Finding the pressure that gives AlInCdO4 (R3m) a target lattice parameter c

For AlInCdO4 (R3m) we ask which pressure gives a lattice parameter c of 27.139 Å within 0.010 Å. The answer comes from a series of MACE-MPA-0+D3(BJ) calculations carried out in MACE. Keep in mind that runs are possible only at 0, 1.5, 3, 4.5 and 6 GPa.

We start at 4.5 GPa and obtain 27.037 Å. The value so far is too low. Since pressure usually shortens the lattice parameters, the next run uses 1.5 GPa, which gives 27.136 Å. Since this lies within the tolerance, we stop here.